At which biaxial strain in the (111) plane would the band gap of BeSe (zinc blende) come to 3.442 eV, within 0.020 eV? We answered this with HSE06 runs in VASP 6.6.1. The search was limited to the settings for which runs were possible, namely -3, -2, -1 and 0 %.

The search began at 0 %, with a result of 3.493 eV. With the first run at one end of the range and its value too high, the remaining settings all lay on one side. We ran −2 % next and obtained 3.318 eV. Following a straight line through the previous two runs to about −0.6 %, we ran at the nearest setting, −1 %, and obtained 3.413 eV. Between the neighbouring settings −1 % and 0 % the result passed the target of 3.442 eV, but both values were outside the tolerance. We therefore recorded −1 %, whose value of 3.413 eV was closest, and noted that a straight line between the two results reached the target at about −0.6 %.